## Searching among silver-doped crystals for a chosen substitution energy

We look for a crystal with a substitution energy of 7.3 eV, within 0.3 eV, among 13 silver-doped crystals. Each candidate is calculated separately with r2SCAN, using VASP. For each candidate, the distance to the site's neighbours has been computed before. The following table lists these values.

| candidate | crystal structure | defect | mean distance to neighbours (Å) |
|---|---|---|---|
| MgO | rock salt | Ag-doped, cell of 32 atoms | 2.233 |
| Pt | fcc | Ag-doped, cell of 27 atoms | 2.790 |
| Zr2Ir | I4/mcm | Ag-doped, cell of 24 atoms | 2.875 |
| Y3Pd4 | R-3 | Ag-doped, cell of 28 atoms | 3.010 |
| Nb2Cd3P4 | P-43m | Ag-doped, cell of 36 atoms | 2.462 |
| TlCu2Te2 | I4/mmm | Ag-doped, cell of 25 atoms | 2.831 |
| YIr2 | cubic Laves | Ag-doped, cell of 24 atoms | 2.721 |
| Li2ZnPd4Sn | R-3m | Ag-doped, cell of 32 atoms | 2.742 |
| SiO2 | C2/c | Ag-doped, cell of 24 atoms | 2.028 |
| ZnPd6Pb | P4/mmm | Ag-doped, cell of 32 atoms | 2.821 |
| HfTiC | Cmmm | Ag-doped, cell of 24 atoms | 2.260 |
| ZnCd3Se2S2 | P3m1 | Ag-doped, cell of 32 atoms | 2.599 |
| MgHfB4 | Pmmm | Ag-doped, cell of 24 atoms | 2.558 |

The search is guided by a trend seen in earlier results for silver-doped crystals, where a larger distance to the site's neighbours mostly comes with a lower substitution energy.

1. We begin with Ag-doped ZnCd3Se2S2, for which the calculation gives 2.0 eV.
2. The result lies below the target, so the next choice is Ag-doped MgO, with a smaller distance to the site's neighbours of 2.233 Å. This gives 7.2 eV.

The result falls within the tolerance, so this crystal is the one sought, found after two runs.